This experiment determines, with PBE in SIESTA, the biaxial strain in the (001) plane at which ScGaIn2N4 (Cmmm) has a band gap within 0.020 eV of 0.379 eV. No setting other than -1.2, 0, +1.2 and +2.4 % can be used in the runs.

Run 1, at 0 %, gives 0.521 eV.

With the result above the target and only one point available, a probe at -1.2 % follows and yields 0.550 eV.

Wrong direction, reversed. Next run at +2.4 %: 0.236 eV.

The last two runs, joined by a straight line, place the target at about +0.8 %. At +1.2 %, the nearest setting available, the result is 0.386 eV.

With this result inside the tolerance, the search is concluded.